At what biaxial strain in the (001) plane does the volume per atom of Sr2MnS4 (I4/mmm) come to 23.99 Å³, within 0.05 Å³? To find out, we ran PET-OMat-S calculations in UPET at several settings. The calculations can only be carried out at 0, +1.2, +2.4 and +3.6 %, so the answer has to come from among these settings.

A first run at +2.4 % comes out at 23.64 Å³.

Our current value is too low. Physics points the way here: stretching a crystal usually gives it more volume. Following that, we moved to +3.6 % and obtained 24.01 Å³.

The result is within the tolerance, which completes the search after two runs.

If we interpolate between the runs, the value would be exactly 23.99 Å³ at roughly +3.54 %.